The search covered 13 indium vacancies, and the aim was a defect formation energy of 2.95 eV, within 0.10 eV. The defect formation energy was obtained for each candidate in turn with PET-OMat-S in UPET 0.3.1.

Earlier calculations had already given the outward shift of the neighbours for every candidate. These values are collected below.

```json
[
  {"candidate": "Ga3InN4", "crystal structure": "P3m1", "defect": "In vacancy, cell of 31 atoms", "mean outward shift of neighbours (Å)": 0.159},
  {"candidate": "In2AsP", "crystal structure": "P-4m2", "defect": "In vacancy, cell of 31 atoms", "mean outward shift of neighbours (Å)": -0.277},
  {"candidate": "Al2In3As2P3", "crystal structure": "R3m", "defect": "In vacancy (site 2 of 3), cell of 29 atoms", "mean outward shift of neighbours (Å)": -0.413},
  {"candidate": "GaInN2", "crystal structure": "P3m1", "defect": "In vacancy (site 1 of 2), cell of 31 atoms", "mean outward shift of neighbours (Å)": 0.142},
  {"candidate": "In2CuAgS4", "crystal structure": "I-4", "defect": "In vacancy (site 1 of 2), cell of 31 atoms", "mean outward shift of neighbours (Å)": -0.080},
  {"candidate": "In2SbAs", "crystal structure": "P3m1", "defect": "In vacancy (next to 1 As and 3 Sb), cell of 35 atoms", "mean outward shift of neighbours (Å)": -0.468},
  {"candidate": "Sc2AlInN4", "crystal structure": "Pmm2", "defect": "In vacancy, −1.6% biaxial strain in the (001) plane, cell of 31 atoms", "mean outward shift of neighbours (Å)": 0.029},
  {"candidate": "InAgSe2", "crystal structure": "I-42d", "defect": "In vacancy, cell of 31 atoms", "mean outward shift of neighbours (Å)": -0.123},
  {"candidate": "GaIn3As4", "crystal structure": "P-43m", "defect": "In vacancy, cell of 31 atoms", "mean outward shift of neighbours (Å)": -0.305},
  {"candidate": "In2CdS4", "crystal structure": "spinel", "defect": "In vacancy, cell of 27 atoms", "mean outward shift of neighbours (Å)": 0.521},
  {"candidate": "GaInSb2", "crystal structure": "P-4m2", "defect": "In vacancy, cell of 31 atoms", "mean outward shift of neighbours (Å)": -0.413},
  {"candidate": "GaIn2SbAs2", "crystal structure": "P3m1", "defect": "In vacancy (next to 4 As), cell of 23 atoms", "mean outward shift of neighbours (Å)": -0.276},
  {"candidate": "In2Ni6BiSb", "crystal structure": "Pmm2", "defect": "In vacancy (site 2 of 2), cell of 29 atoms", "mean outward shift of neighbours (Å)": 0.087}
]
```

Previous results had indicated that, among indium vacancies, a larger outward shift of the neighbours usually meant a higher defect formation energy, and candidates were chosen with this in view.

The first candidate was the In vacancy in In2AsP, whose defect formation energy came out at 3.49 eV.

Too high a value led to the In vacancy in Al2In3As2P3, whose outward shift of the neighbours of -0.413 Å was smaller. The calculation gave 2.63 eV.

The result fell short of the target, and a candidate with a larger outward shift of the neighbours was chosen, the In vacancy in GaIn3As4 at -0.305 Å. This gave 2.93 eV.

This result met the target of 2.95 eV within the tolerance, so the crystal sought had been identified after three runs.